Using PBEsol in VASP, we look for the share of N replaced by C that brings the lattice parameter b of TaNbN2 (Pmm2) to 2.9420 Å, within 0.0010 Å. You may choose only among 0, 6.25, 12.5 and 25 %, since no other settings can be run.

The first run, at 6.25 %, gives 2.9350 Å.

The value is below the target. With only one run, the direction is not yet known, so we try 12.5 % next, which gives 2.9422 Å.

That is close enough to 2.9420 Å, and no further runs are needed.